The strain along [111] under uniaxial stress is varied until the calculated mean nearest-neighbour distance of Ba (bcc) comes within 0.005 Å of 4.129 Å. All runs use PBEsol in the unnamed code. The admissible settings for a run are limited to -2.4, -1.2, 0, +1.2 and +2.4 %.

The search begins at 0 %, where the result is 4.228 Å. At this stage the result was too high. It is known that stretching a crystal usually moves its atoms apart. Accordingly, the search moved to -2.4 %, where the calculated value was 4.126 Å. As this is within the tolerance of the target value, no further runs were made. The search required two runs. Interpolation between the runs places exactly 4.129 Å at about -2.33 %.